The question is at which share of Al replaced by Ga the shear modulus of MgAl2O4 (spinel) reaches 77.57 GPa, within 1.00 GPa. I approached it with PBEsol calculations in VASP. Please keep in mind that only 0, 25, 50, 75 and 100 % can be computed. Intermediate settings are not accessible.

At 0 %, the calculation gives 98.42 GPa. With the first run at the end of the available range giving a value that is too high, all remaining settings lie on one side of it. Of these, 50 % is tried next and gives 88.33 GPa. That moved toward the target without reaching it. Continuing in the same direction to 75 % gave 82.49 GPa. A straight line through the last two runs reaches the target at about 96 %. The nearest available setting is 100 %, which gave 77.78 GPa. This lies within the tolerance, so the search ends here.